# Which of the crystals of space group P-6m2 that contain selenium has the formation energy we are after?

Which of 8 crystals of space group P-6m2 that contain selenium has a formation energy of -0.768 eV/atom, to within 0.030 eV/atom? We calculate the formation energy for one candidate at a time, using LDA in VASP 6.6.1.

Before we begin, it helps to look at the volume per atom of each candidate, known from earlier calculations.

| candidate | volume per atom (Å³) |
|---|---|
| CdPbSeS | 30.85 |
| Na2Hg2SeC | 20.81 |
| In4SeSO4 | 14.85 |
| ReWSe4 | 19.24 |
| WTeSe | 21.81 |
| NbSeS | 19.72 |
| Ga2TeSe | 26.24 |
| TiWSe2S2 | 18.70 |

For crystals of space group P-6m2 that contain selenium, earlier results suggest that the formation energy is mostly higher where the volume per atom is larger. This is our guide in choosing the next candidate. We begin with TiWSe2S2, which gives a formation energy of -0.974 eV/atom. We are below the target, so we go to Na2Hg2SeC, whose volume per atom is larger at 20.81 Å³. This gives 0.498 eV/atom. A straight line through the last two results puts the target at a volume per atom of about 19.00 Å³. Of the crystals left, ReWSe4 comes nearest, with 19.24 Å³, and it gives -0.357 eV/atom. Let us take stock after three runs. The results and the rule we followed both point to volume per atom between 18.70 Å³ and 19.24 Å³ for the crystal we are looking for. Unfortunately, no untried candidate lies in that window, and so we stop. For the record, TiWSe2S2 came closest, with -0.974 eV/atom.